## Searching among crystals of space group F-43m for a chosen elastic constant C11

This section searches 11 crystals of space group F-43m for one with an elastic constant C11 of 287.15 GPa, to within 6.00 GPa. Candidates are calculated one at a time with HSE06 in the unnamed code. Earlier calculations give the formation energy for each candidate, as shown in the following table.

```
candidate  formation energy (eV/atom)
HfMnIrGe                        -0.28
Fe2PtSi                         -0.41
HfTaAl4                         -0.37
NbVMo2                          -0.08
HfTiAl4                         -0.43
MnCoRhGe                        -0.57
TiNbMo2                         -0.02
NbRuMo2                         -0.07
ZrHfAl4                         -0.55
ZrMnIrGe                        -0.27
TiMnIrGe                        -0.41
```

Earlier results suggest a useful rule for crystals of space group F-43m: where the formation energy is higher, the elastic constant C11 is mostly higher as well. The search followed this rule in choosing candidates. Starting with ZrHfAl4, the calculated elastic constant C11 is 270.76 GPa. With the result too low, Fe2PtSi is chosen next for its higher formation energy of -0.41 eV/atom. It gives 273.63 GPa. Since the result lies below the target, the next candidate should have a higher formation energy. This is HfTaAl4, with -0.37 eV/atom, and its calculation gives 288.04 GPa. This crystal therefore meets the target of 287.15 GPa, and no further candidates need to be examined.